**Selecting from hydrogen interstitials by defect formation energy**

Among 9 hydrogen interstitials, we seek one whose defect formation energy is -0.5 eV, to within 0.1 eV. Runs in the unnamed code with PBE+D3(BJ) give the defect formation energy candidate by candidate. The maximum shift of a host atom of each candidate is known from earlier calculations and appears below.

| candidate | crystal structure | defect | max. shift of a host atom (Å) |
|---|---|---|---|
| WMoTe4 | P2_1/m | H interstitial, cell of 25 atoms | 0.16 |
| Nb2Se3S | P-6m2 | H interstitial, cell of 37 atoms | 0.05 |
| W3MoTe4S4 | Pm | H interstitial, cell of 25 atoms | 0.22 |
| TiCl3 | R-3 | H interstitial, cell of 33 atoms | 0.32 |
| W3MoS8 | P-6m2 | H interstitial, cell of 49 atoms | 0.10 |
| SnO | P4/nmm | H interstitial, −0.75% biaxial strain in the (001) plane, cell of 33 atoms | 0.48 |
| HfTaSeS3 | P3m1 | H interstitial, cell of 25 atoms | 0.30 |
| NbWSeS3 | P3m1 | H interstitial, cell of 25 atoms | 0.04 |
| GaSe | P-6m2 | H interstitial, cell of 33 atoms | 0.34 |

For hydrogen interstitials, earlier results link a larger maximum shift of a host atom to a higher defect formation energy in most cases. The search uses this to pick candidates.

1. The candidate the H interstitial in W3MoS8 goes first and gives 1.7 eV.
2. The result exceeds the target. We move to a smaller maximum shift of a host atom and pick the H interstitial in NbWSeS3 (0.04 Å), which gives -0.5 eV.

This is the crystal sought. The search takes two runs in all.